We want the biaxial strain in the (110) plane at which HfAl3 (I4/mmm) has a mean nearest-neighbour distance of 2.8294 Å. A tolerance of 0.0010 Å is allowed. The runs use PBE in SIESTA. Only 0, +1, +2 and +3 % can be used as settings.

At +1 %, the first run gives 2.8195 Å.
That is below the target. A single run cannot tell the direction, so we also try 0 %. It gives 2.8291 Å.
The tolerance is met, and no further run is needed.